### The density of crystals that contain platinum and the choice of a crystal

We now seek, among 11 crystals that contain platinum, a crystal with a density of 9.873 g/cm³, allowing 0.400 g/cm³. The density is obtained with GAM in VASP for one candidate after another. The mean atomic mass is already known for all candidates. It is listed in the following table.

| candidate | structure | mean atomic mass (u) |
|---|---|---|
| PdPt3Si8 | C2/m | 76.4 |
| SrPtAs | P6_3/mmc | 119.2 |
| NbPt | CsCl type | 144.0 |
| NiPt2Sn | P4/mmm | 141.9 |
| PtSi2 | Pnnm | 83.8 |
| NbPt2 | I4/mmm | 161.0 |
| TiPtGe | half-Heusler | 105.2 |
| TaPt | CsCl type | 188.0 |
| Pt2W | I4/mmm | 191.3 |
| AlCuPt2 | I4/mmm | 120.2 |
| PtSi2 | fluorite | 83.8 |

The choice is guided by what earlier results show for crystals that contain platinum: a higher mean atomic mass usually comes with a higher density.

We begin with PtSi2 (Pnnm) and obtain 8.989 g/cm³. This is too low, so the next candidate should have a higher mean atomic mass: TiPtGe, with a mean atomic mass of 105.2 u. It gives 9.657 g/cm³. With this, the crystal that matches the target of 9.873 g/cm³ has been found.